We look among 10 crystals that contain aluminium for one with a minimum direct gap of 6.64 eV, within 0.20 eV. The minimum direct gap is calculated for one candidate at a time, with G0W0@PBE in VASP. All geometries had been optimized with PBEsol before this work. The known mean atomic masses of the candidates are as follows.

```
candidate    structure  mean atomic mass (u)
AlN          NiAs type                    20
InAlSb2            R3m                    96
TaAlO4           I-4m2                    45
SrAl2Te4          I422                    93
SrZrAl2O6          R32                    33
AlInCO          P6_3mc                    42
Al5InSb2As4       Pmm2                    66
Al3SbAs2         I-4m2                    59
Al3SbAsP            Cm                    51
GaAlN2          Pmc2_1                    31
```

For crystals that contain aluminium, mean atomic mass and minimum direct gap mostly move in opposite directions in earlier results. A higher mean atomic mass therefore suggests a smaller minimum direct gap.

We start with AlInCO. It gives 1.07 eV. Below the target, the search moves to a lower mean atomic mass and takes AlN (20 u). This gives 6.77 eV. It meets the target within the tolerance. The search ends after two runs.